Searching crystals of space group R-3m for a target mean nearest-neighbour distance

Here the aim was a mean nearest-neighbour distance of 2.64 Å, within 0.03 Å, among 10 crystals of space group R-3m. Each candidate was calculated in turn at the r2SCAN level in VASP 6.6.1.

For every candidate, the mean atomic mass is available beforehand, as listed below.

```
candidate   mean atomic mass (u)
SrGe2PbO6                     54
In4Se3                        99
NbW                          138
LiAuBr2                       91
TiAl3Co3W                     61
NaBiS2                        74
AlGa3H12                      16
NaNiO2                        28
Li4Mg2SnPb                    50
CoPd                          83
```

In earlier results for crystals of space group R-3m, those with a higher mean atomic mass were mostly found to have a larger mean nearest-neighbour distance, and the candidates were selected accordingly. Starting with In4Se3, we obtain a mean nearest-neighbour distance of 2.89 Å. Next, NaBiS2 was chosen for its lower mean atomic mass of 74 u, since the previous value was too high. It yields 2.86 Å. Being too high, the value calls for a lower mean atomic mass. For SrGe2PbO6, with 54 u, the result is 2.07 Å. From the last two results, a straight line meets the target at a mean atomic mass of roughly 68 u. Among those left, TiAl3Co3W is nearest with 61 u, and its result is 2.62 Å. Since its value matches the target of 2.64 Å within the tolerance, this crystal is the one that was looked for.